This study identifies, by calculation, the biaxial strain in the (0001) plane required for the minimum direct gap of Sc2CS (P3m1) to equal 1.13 eV within 0.01 eV. All runs use LDA as implemented in CP2K. Structural relaxation was carried out beforehand at the PBE level. Runs are available exclusively at -2.25, -1.5, -0.75 and 0 %, and no intermediate settings were examined.

A first run is performed at -2.25 % and gives 1.07 eV.

The starting setting lay at the end of the available range and produced a value that was too low. Only settings on one side are thus admissible, and -1.5 %, tested next, gives 1.14 eV.

As this matches 1.13 eV within the tolerance, the procedure is complete after two runs.

Interpolation indicates that exactly 1.13 eV corresponds to roughly -1.607 %.